**Choice of share of Sc replaced by Al for a target lattice parameter a in ScN (rock salt)**

The question is which share of Sc replaced by Al gives ScN (rock salt) a lattice parameter a of 4.050 Å, allowing a deviation of 0.020 Å. I answer it with UPET, at the PET-OMAD-S level. Calculations can be done at 0, 25, 50, 75 and 100 % and at no other settings.

A first calculation at 0 % yields 4.466 Å. The first run used a setting at one end of the available range, and its result was too high. Only the settings on one side of it are left, so I run 25 % next. It gives 4.387 Å. The change was in the right direction but too small, so I take 50 % next and obtain 4.297 Å. The last step went the right way but not far enough, so I go on to 100 %. It gives 4.047 Å. With this value inside the tolerance, the search is complete after four runs. If I interpolate between the runs, exactly 4.050 Å falls at roughly 99.4 %.

I list all runs described above in the order in which I made them.

```
share replaced (%)  a (Å)
0                   4.466
25                  4.387
50                  4.297
100                 4.047
```